### Share of Hf replaced by Zr needed for a chosen lattice parameter c in HfPbO3 (P4mm)

At which share of Hf replaced by Zr does the lattice parameter c of HfPbO3 (P4mm) reach 4.1738 Å, within 0.0040 Å? Calculations with PBEsol in VASP are used to find out. Runs can be done only at 0, 25, 50, 75 and 100 %, and at no other settings.

At 75 %, the first result is 4.2317 Å. The value is too high so far. One run is not enough to tell which direction helps, so we try 25 % next, which gives 4.1910 Å. The last two runs, joined by a straight line, suggest about 4 %. At 0 %, the nearest setting on offer, the result is 4.1725 Å. This result is within tolerance, and the search is done.